The objective is a density of states near the Fermi level of 1.21 states/eV per atom for Pt (fcc), to within 0.05 states/eV per atom, by adjusting the share of Pt replaced by Au. Each run is an r2SCAN calculation in the unnamed plane-wave code. Only the following settings can be evaluated: 12.5, 50, 75 and 100 %.

A first calculation at 75 % yields 0.41 states/eV per atom. With the value too low and only one run available, the correct direction is unknown. A run at 100 % gives 0.30 states/eV per atom. The last step went in the wrong direction, so the next run is made at 50 %, on the other side. It gives 0.71 states/eV per atom. The direction was correct but the step too short. Continuing to 12.5 % gives 1.22 states/eV per atom. This meets the tolerance, and the search is complete after four runs. By interpolation between the runs, a value of exactly 1.21 states/eV per atom corresponds to about 13.2 %.